# Searching crystals of two elements for a target band gap

Which of 11 crystals of two elements has a band gap of 4.543 eV, within 0.060 eV? We calculate the band gap for one candidate at a time, with LDA in GPAW. The geometries are those relaxed with r2SCAN, not with the method used for the values. The mean atomic mass needs no new calculation. The table shows it for each candidate.

```
candidate           mean atomic mass (u)
WO3 (P6/mmm)                        58.0
SnC7 (P-43m)                        25.3
CdSb (Pbca)                        117.1
MgTe (NiAs type)                    76.0
SiGe5 (Imm2)                        65.2
GaSb (I-4m2)                        95.7
Ag2S (Cmcm)                         82.6
Al2Ni (CdI2 type)                   37.6
NaBi3 (Cu3Au type)                 162.5
PtMo3 (Pm-3n)                      120.7
AlN (rock salt)                     20.5
```

For crystals of two elements, earlier results link the two properties: when the mean atomic mass is higher, the band gap is mostly smaller. We choose candidates with this in mind.

We start with WO3. The result is 0.533 eV. The value falls short. We choose AlN, whose mean atomic mass of 20.5 u is lower. The calculation yields 4.511 eV. This crystal meets the target. No further calculation is needed.